Among 8 films that contain molybdenum, the one with a minimum direct gap of 2.4 eV, within 0.1 eV, was sought by calculating one candidate after another with PBEsol in Quantum ESPRESSO. The following table gathers the mean nearest-neighbour distance of the candidates, taken from earlier calculations.

| candidate | crystal structure | film | mean nearest-neighbour distance (Å) |
|---|---|---|---|
| TlMo3Te3(0001) | P6_3/m | 9.1 Å | 2.762 |
| KMo3Te3(0001) | P6_3/m | 9.1 Å | 2.785 |
| MoPbO4(001) | I4_1/a | 6.0 Å | 1.889 |
| CaMoO4(001) | – | 8 Å, O at the surface | 1.872 |
| Ca3Mo3Se4O8(001) | – | 8 Å, Se at the surface | 1.994 |
| Ca3Mo3S4O8(001) | – | 8 Å, S at the surface | 1.966 |
| SrMoSnO6(11-20) | P312 | 5.3 Å | 1.918 |
| HfMoO5(100) | Pmn2_1 | 7.7 Å | 1.857 |

The choice of candidates was guided by a trend seen earlier for films that contain molybdenum: where the mean nearest-neighbour distance is larger, the minimum direct gap is mostly smaller. Ca3Mo3Se4O8(001) is taken first, and its minimum direct gap comes to 1.0 eV. The value is too low, which points to a crystal with a smaller mean nearest-neighbour distance, and HfMoO5(100), whose mean nearest-neighbour distance is 1.857 Å, yields 2.4 eV. This is the crystal that was sought, and the search ends here.